Which of 10 crystals with the half-Heusler structure has a maximum zone-centre phonon frequency without LO shift of 269 cm⁻¹, within 4 cm⁻¹? The maximum zone-centre phonon frequency without LO shift was calculated with MACE-MPA-0 in MACE, one candidate at a time.

The table lists the mean nearest-neighbour distance of the candidates, as obtained in earlier calculations.

| candidate | mean nearest-neighbour distance (Å) |
|---|---|
| RuWSi | 2.5345 |
| ZnAlPt | 2.5755 |
| KNaSe | 3.1727 |
| NbCoSb | 2.5756 |
| PtRhSi | 2.4488 |
| PtGeAs | 2.6460 |
| ScPtSb | 2.7609 |
| PdSiAs | 2.5916 |
| NiReSb | 2.5439 |
| YAlAu | 2.8792 |

Earlier results for crystals with the half-Heusler structure show that those with a larger mean nearest-neighbour distance mostly have a lower maximum zone-centre phonon frequency without LO shift. This guides the choice of the next candidate.

A first calculation for ScPtSb yields a maximum zone-centre phonon frequency without LO shift of 198 cm⁻¹.

That is too low, so a crystal with a smaller mean nearest-neighbour distance comes next: PtRhSi, with a mean nearest-neighbour distance of 2.4488 Å. It gives 324 cm⁻¹.

A straight-line estimate through the last two results lands at a mean nearest-neighbour distance of about 2.5850 Å. Since PdSiAs, at 2.5916 Å, is closest among the rest, it was run next and gave 177 cm⁻¹.

A straight line through the last two results puts the target at a mean nearest-neighbour distance of about 2.5022 Å. Of the crystals left, RuWSi comes nearest (2.5345 Å), and it gives 266 cm⁻¹.

The search is finished: this is the crystal that was sought, found after four runs.